Which of 11 crystals that contain platinum has a maximum instantaneous d-shell moment of 1.60 μB, within 0.03 μB? The search answers this by calculating one candidate at a time with PBEsol+DMFT in w2dynamics 1.1.5 on the bands of Quantum ESPRESSO 7.5. The structures used here come from an earlier relaxation with r2SCAN. The DMFT results are for the paramagnetic state at 600 K. Previous calculations provide the maximum lasting d-shell moment of all candidates. The table below lists them.

| candidate | max. lasting moment of a d shell (μB) |
|---|---|
| Ni2Pt2W (C2/m) | 0.1 |
| PdPt3Si4 (Pm) | 0.0 |
| Ti2Co3PtIr2 (C2/m) | 0.4 |
| Al2PtRu (P4/mmm) | 0.0 |
| PdPt (P4/mmm) | 0.1 |
| Pt3Ru (P4/mmm) | 0.3 |
| NiPtGe (P4/nmm) | 0.0 |
| Pd2Pt7 (P-31m) | 0.1 |
| Al7Co3Ni2Pt2 (P2/m) | 0.4 |
| PdPtSi (half-Heusler) | 0.0 |
| V2Zn5Pt (C222) | 2.3 |

For crystals that contain platinum, earlier results link maximum lasting d-shell moment and maximum instantaneous d-shell moment. A higher value of one mostly comes with a higher value of the other. The choice of candidates follows this.

A first calculation for Al2PtRu yields a maximum instantaneous d-shell moment of 1.36 μB.

Too low a value calls for a larger maximum lasting d-shell moment. The next candidate is Pt3Ru, at 0.3 μB. The result is 1.60 μB.

This value is close enough to the target. No further crystal is checked.